Calculations with PBE in VASP are used to find the biaxial strain in the (10-10) plane at which the band gap of MgZn5O6 (P31m) comes to 1.063 eV, within 0.006 eV. Only the settings -1, 0, +1 and +2 % are available for the runs.

A first run was made at 0 %, giving 1.124 eV. As the value is too high and the direction could not yet be judged, a second run was carried out at +1 %. A value of 1.063 eV was obtained. The tolerance is met, so the search is ended here.